The target was a minimum direct gap of 1.4 eV, within 0.2 eV, among 15 crystals of space group Cmc2_1. Each candidate was calculated separately with HSE06@PBE in GPAW 26.7.0. Before these calculations, all structures had been relaxed using PBE. The candidates and their known values of mean atomic mass were as follows.

| candidate | mean atomic mass (u) |
|---|---|
| Li4SnS3O | 29 |
| Li2GeO3 | 22 |
| Ba2YInTe5 | 124 |
| Li4GeS3O | 24 |
| Si5Ge | 36 |
| GaB2P3 | 31 |
| SrMgF4 | 31 |
| LaTaN2F2 | 64 |
| Al3PN2 | 23 |
| CsKTe3 | 111 |
| Al2InP3 | 44 |
| SrMgH4 | 19 |
| LaTaO4 | 64 |
| Al2InAs3 | 66 |
| Si2N2O | 20 |

Since earlier results for crystals of space group Cmc2_1 had mostly paired a higher mean atomic mass with a smaller minimum direct gap, this relation was used to pick the next candidate.

LaTaO4 was calculated first and gave 5.5 eV. This was too high, so a crystal with a higher mean atomic mass came next: Ba2YInTe5, with 124 u. It gave 1.3 eV. This crystal was the one sought, and no further candidates were examined.